**Choosing one of the crystals of space group I-42d that contain oxygen by its effective electron mass**

The question here was which of the 11 crystals of space group I-42d that contain oxygen reaches an effective electron mass of 0.50 mₑ to within 0.02 mₑ. I used PBEsol in VASP and calculated the candidates one after the other.

I started from earlier calculations of the minimum direct gap, which I collected for all candidates in this table:

```
candidate  minimum direct gap (eV)
MgCdO2                        1.15
Mg2SiO4                       4.70
GeO2                          4.02
Y2AsPO8                       4.44
CO2                           7.99
BeSnO2                        0.80
MgZnO2                        1.93
CaGeH2O4                      4.30
Al2CO                         2.17
Mg2SnO4                       2.05
SrGeH2O4                      4.29
```

Among crystals of space group I-42d that contain oxygen, a larger minimum direct gap mostly goes with a larger effective electron mass, according to earlier results. This helped me decide which candidate to try.

My first calculation was for Y2AsPO8, with a result of 0.86 mₑ. Since the result was above the target, I moved to a smaller minimum direct gap and tried MgCdO2 (1.15 eV), which gave 0.23 mₑ. A linear estimate from the last two results pointed to a minimum direct gap of about 2.56 eV. I picked Al2CO, with 2.17 eV, as the closest remaining crystal and obtained 0.37 mₑ. This was too low, so I chose a crystal with a larger minimum direct gap next: GeO2, whose minimum direct gap is 4.02 eV. It gave 0.49 mₑ. This crystal matches the target of 0.50 mₑ within the tolerance, which ended my search.